The target is an elastic constant C13 of 42.99 GPa, within 4.00 GPa. There are 10 crystals that contain copper to choose from. Each is calculated in turn with PBE in GPAW.

Earlier calculations give the formation energy of each candidate. The table lists these values.

```
candidate          formation energy (eV/atom)
Cu3AgSO (R3m)                         -0.2244
CuGePF (P4/mmm)                       -0.5447
InCuTe2 (P3m1)                        -0.2297
GaCd2CuS4 (I-42m)                     -0.6026
ScCuTe2 (P3m1)                        -0.7640
TaCu (P4/mmm)                          0.1285
CuMo (P4/mmm)                          0.2358
NiCu (P4/mmm)                          0.0586
Cu3AuSO (R3m)                         -0.1881
CeCuAgGe2 (I-4m2)                     -0.4156
```

Earlier results for crystals that contain copper show a trend. Those with a higher formation energy mostly have a higher elastic constant C13. We use this to guide the choice.

Cu3AuSO is the first candidate. It gives 87.05 GPa. The result is above the target. The next choice is CeCuAgGe2, with a lower formation energy of -0.4156 eV/atom. It gives 66.70 GPa. A straight line through the last two results puts the target at a formation energy of about -0.6807 eV/atom. Of the candidates left, GaCd2CuS4 comes nearest, with -0.6026 eV/atom. It gives 54.33 GPa. This is too high, so the next candidate has a lower formation energy: ScCuTe2, with -0.7640 eV/atom. It gives 36.02 GPa. The search is complete, and it found nothing. Following the search rule, the wanted crystal should have a formation energy from -0.7640 eV/atom to -0.6026 eV/atom. Not one of the untried candidates lies in this span. Over four runs, the closest value was 36.02 GPa, for ScCuTe2.